## Searching crystals that contain magnesium for a chosen band gap

Among 10 crystals that contain magnesium, we look for a band gap of 5.08 eV, within 0.20 eV. Calculations with PBEsol in GPAW 26.7.0 handle one candidate at a time.

The following table shows the mean nearest-neighbour distance of each candidate. These values come from earlier calculations.

```
candidate	mean nearest-neighbour distance (Å)
MgCd3TeSe2S (Pm)	2.5672
MgCd2HgSe4 (I-42m)	2.5971
MgMnSb2 (P4/nmm)	2.8319
Mg3CdSe3S (R3m)	2.5126
MgInS2I (P2/m)	2.5668
NaMgHBr2 (Pmmm)	2.4683
MgTe (NiAs type)	2.9524
MgCd2SeS2 (I-4m2)	2.5062
MgSn3O4 (P2_1/m)	2.1043
RbMgF3 (cubic perovskite)	2.1998
```

Among crystals that contain magnesium, a larger mean nearest-neighbour distance usually goes with a smaller band gap. The search uses this as a guide.

1. Starting with MgInS2I, we get 0.96 eV.
2. The result falls short. We turn to a crystal with a smaller mean nearest-neighbour distance: RbMgF3, at 2.1998 Å. Its result is 7.12 eV.
3. The result is too high. The next pick is NaMgHBr2, with a larger mean nearest-neighbour distance of 2.4683 Å. It returns 3.51 eV.

The search ends here without a match. Judging by the results so far and the rule that guided the search, the wanted crystal should have a mean nearest-neighbour distance between 2.1998 Å and 2.4683 Å. None of the untried candidates falls in that range. The closest result came from NaMgHBr2, with 3.51 eV.